The aim of this search is to identify, among 12 crystals of space group P3m1 that contain sulfur, one whose density equals 5.158 g/cm³ to within 0.090 g/cm³. Each candidate was calculated individually with VASP 6.6.1 at the r2SCAN level.

Known values of mean atomic mass for the candidates are collected in the table below.

| candidate | mean atomic mass (u) |
|---|---|
| Zr2HfPb3S9 | 84.7 |
| Cd5Hg3SeS7 | 91.7 |
| Mg5HgSe2S4 | 50.7 |
| ZrHfSnS6 | 64.5 |
| MgZnCdS3 | 49.7 |
| Zn2CdHg3S6 | 86.4 |
| Mg6Te2Se3S | 55.8 |
| MgZn2HgS4 | 60.5 |
| ZnCd2HgS4 | 77.4 |
| ReWMoS9 | 62.9 |
| Zn3HgS4 | 65.6 |
| Zn4Hg2SeS5 | 75.2 |

The choice of the next candidate draws on earlier results for crystals of space group P3m1 that contain sulfur, in which a higher mean atomic mass was mostly accompanied by a higher density.

1. For MgZnCdS3, taken first, the result is 3.670 g/cm³.
2. As the result falls short of the target, we turned to Zn4Hg2SeS5, whose mean atomic mass is higher (75.2 u). The calculated value is 5.651 g/cm³.
3. Joining the last two points by a straight line suggests a mean atomic mass of roughly 68.9 u. We therefore calculated Zn3HgS4 (65.6 u), the closest of those left, obtaining 5.178 g/cm³.

This crystal meets the requirement, and no further candidates were examined.